Calculations with PBE in VASP are used to find the pressure at which the mean nearest-neighbour distance of GdMgHgPt (F-43m) equals 2.98 Å to within 0.01 Å. Only the settings 0, 1.5, 3 and 4.5 GPa were available for the runs.

At 3 GPa, the first run yields 3.00 Å. It is known that pressure usually brings the atoms closer together. With the present value too high, the next run therefore uses 4.5 GPa, which yields 2.98 Å. The tolerance is satisfied at this point, which concludes the search.